For Cu (hcp), we seek the biaxial strain in the (11-20) plane giving a Fermi velocity of 9.61 ×10⁵ m/s, with a tolerance of 0.01 ×10⁵ m/s, from PBEsol calculations carried out in Quantum ESPRESSO. Calculations are available only at 0, +1, +2 and +3 %.

We begin at +2 %, which gives 9.65 ×10⁵ m/s. A single run leaves the direction open, and the value is above the target. We therefore calculate at 0 % as well and obtain 9.61 ×10⁵ m/s. The target of 9.61 ×10⁵ m/s is thus met within the tolerance, and the search stops here.